This search varies the biaxial strain in the (010) plane for HfTi2VO8 (Cmmm). The target is an in-plane stress of -4.93 GPa, give or take 1.00 GPa. The calculations use LDA in VASP. The settings available for runs are -1.6, -0.8, +0.8 and +1.6 %, and no others.

A run at -1.6 % comes first. It gives -11.48 GPa. The value so far is too low. We know that more stretching needs more tensile stress. This points to +0.8 % as the next setting. It gives 5.07 GPa.

By a linear estimate, the target lies at about -0.65 %. The next run is at -0.8 %, the nearest available setting. It yields -5.51 GPa. This falls within the tolerance of the target value, -4.93 GPa. The search ends after three runs.